Selecting one of the films that contain platinum by its density of states near the Fermi level

Calculations with PBEsol in VASP are run on 10 films that contain platinum, one after the other, until one has a density of states near the Fermi level of 0.43 states/eV per atom within 0.03 states/eV per atom. Earlier calculations provide the mean nearest-neighbour distance for all candidates. They are listed here.

```
candidate        crystal structure                     film  mean nearest-neighbour distance (Å)
PtSn(11-20)              NiAs type                    8.2 Å                                 2.67
PdPt(11-20)                   R-3m                    6.9 Å                                 2.64
MnCoNiPt(110)                 Pmm2                    8.5 Å                                 2.46
PdPtSi(100)                  I-4m2                   10.1 Å                                 2.41
CoPt(001)                     C2/m                    8.8 Å                                 2.53
TaPt4Si2Ge(100)                  –   7 Å, Ta at the surface                                 2.45
Pt2Ir3(001)                      –  10 Å, Pt at the surface                                 2.70
TiPtSi2(100)                Pmn2_1                    6.0 Å                                 2.49
AlPt3(101)                  I4/mcm                    4.5 Å                                 2.62
Al2Pt(110)                       –   8 Å, Al at the surface                                 2.50
```

Among films that contain platinum, earlier results link a larger mean nearest-neighbour distance to a higher density of states near the Fermi level in most cases. We use this to choose.

1. MnCoNiPt(110) is calculated first. The density of states near the Fermi level is 1.13 states/eV per atom.
2. To bring the value down, a crystal with a smaller mean nearest-neighbour distance is chosen. This is PdPtSi(100) (2.41 Å), which gives 0.34 states/eV per atom.
3. A linear estimate from the last two results gives a mean nearest-neighbour distance of about 2.42 Å. The closest remaining candidate is TaPt4Si2Ge(100) (2.45 Å), which gives 0.43 states/eV per atom.

This crystal is the one that was looked for.